Target: a density of 13.298 g/cm³, within 0.500 g/cm³, among 15 crystals that contain tungsten. Each candidate is calculated in turn with PBE in GPAW. For guidance, the table gives the already known mean atomic mass of every candidate.

```
candidate,structure,mean atomic mass (u)
TiW4,C2/m,156.65
CoNi2WSi8,P2/m,48.74
CoW7,Im-3m,168.23
CrW3B8,P3m1,57.50
TiAlW2,P4/mmm,110.63
VW,CsCl type,117.39
FeW3B8,P3m1,57.82
HfWCN,P4/mmm,97.09
ReW3,P4_2/mmc,184.43
WMo2C3,R32,68.63
Zr4V4ReW3,C2/m,108.87
TaW,Cmme,182.39
Co3W3Si2Ge,P-6,95.24
ZrWO5,I4mm,50.72
NbWSi4,Cmmm,64.85
```

As earlier results for crystals that contain tungsten show, a higher mean atomic mass usually means a higher density. Candidates are chosen with this in mind.

1. A first calculation for TaW returns 17.743 g/cm³.
2. That is too high, so a crystal with a lower mean atomic mass is next: VW, with a mean atomic mass of 117.39 u. It gives 13.292 g/cm³.

Since this crystal fits, the search stops after two runs.